Picking from crystals that contain aluminium by effective electron mass

Here the task is to find, among 12 crystals that contain aluminium, a crystal whose effective electron mass is 0.637 mₑ, with a tolerance of 0.040 mₑ. Each candidate is calculated separately with PBEsol, running the unnamed code. I start from the band gap of the candidates, which is known from earlier calculations:

```
candidate,band gap (eV)
AlAuS2 (I-42d),0.719
YAl2GaO6 (R32),2.688
Al2Ga3InAs2N4 (P1),1.224
Al2In3SbP4 (Cm),0.760
Al2O3 (R-3),5.813
LaScAl2O6 (I-42m),3.098
ScAl2InN4 (P3m1),1.558
Al2Cu2S3O (Pm),0.685
Zn2AlAgSO3 (Cm),0.425
LaYAl2O6 (I-42m),3.618
Al2GaSb2P (I-4m2),0.345
BaTiAl2O6 (R32),1.613
```

I rely on a pattern seen earlier for crystals that contain aluminium: those with a larger band gap mostly show a larger effective electron mass. The first candidate is Al2GaSb2P. It gives 0.080 mₑ. Too low, then. I move to YAl2GaO6, whose band gap is larger at 2.688 eV, and get 0.362 mₑ. Since the value lies below the target, I choose a crystal with a larger band gap. This is LaYAl2O6 (3.618 eV), which gives 0.636 mₑ. This is near enough to 0.637 mₑ, and I take this crystal as the one sought.